Selecting from crystals that contain carbon a crystal of given mean nearest-neighbour distance

The task is to find one of 15 crystals that contain carbon whose mean nearest-neighbour distance is 2.23 Å, within 0.02 Å. The mean nearest-neighbour distance is obtained from calculations with PBEsol in VASP, made for a single candidate at a time. The candidates are listed below together with their mean atomic mass, which is known already.

```
candidate    structure  mean atomic mass (u)
GeSnPb6C6          R3m                 107.6
Ge2SnPb5C4        P3m1                 112.3
Si5Ge3SnC3          Cm                  42.8
V2WCN2              Pm                  54.3
Mg2Co3Ni3C2      P-4m2                  42.6
Gd2CF2           P-3m1                  72.9
LiAgB2C2          Imm2                  26.7
NaInB2C2         P-3m1                  30.6
TiGeSnC           P3m1                  62.8
Si3GeC4             Pm                  25.6
ZrV2C3          I4/mmm                  38.2
SiGe8SnC2           Cm                  62.7
Sc2SeC             R3m                  45.2
Ge3Sn2C3          P3m1                  61.4
Si5GeSnC5           Cm                  32.7
```

The candidates are chosen with a rule drawn from earlier results for crystals that contain carbon, in which those with a higher mean atomic mass have mostly shown a larger mean nearest-neighbour distance.

Taking Gd2CF2 as the first candidate, we obtain a mean nearest-neighbour distance of 2.42 Å. As the last result is too high, we move to Sc2SeC, whose mean atomic mass is lower at 45.2 u, and obtain 2.23 Å. That agrees with 2.23 Å within the tolerance, so this crystal is the one we were looking for.